**Choosing the biaxial strain in the (100) plane at which Sr3CdFe2O6 (C2/m) attains a required volume per atom**

For Sr3CdFe2O6 (C2/m), which biaxial strain in the (100) plane gives a volume per atom of 14.764 Å³, within 0.030 Å³? We answer this with calculations in UPET 0.3.1, using PET-OMat-S. Calculations can be run only at the following settings: -1.6, -0.8, 0, +0.8 and +1.6 %.

Starting at 0 %, we obtain 14.903 Å³.

So far the result is too high. Given that stretching a crystal usually gives it more volume, the setting on the side indicated is -0.8 %, and it yields 14.772 Å³.

The value lies inside the tolerance, so the search finishes with two runs.